### Tuning the density of MnSnO3 (R3c) by biaxial strain in the (0001) plane

This search determines the biaxial strain in the (0001) plane that gives MnSnO3 (R3c) a density of 6.283 g/cm³ within 0.010 g/cm³. Each run is a PBEsol calculation in VASP 6.6.1. No runs can be made at settings other than -4.5, -3, -1.5 and 0 %.

The initial run is at −1.5 %. It gives 6.364 g/cm³. So far the result is too high. It is known that stretching a crystal usually lowers its density. This points to 0 % as the next setting, and it gives 6.282 g/cm³. This is within the tolerance, and the search ends here. Interpolated between the runs, the setting for exactly 6.283 g/cm³ is about −0.02 %.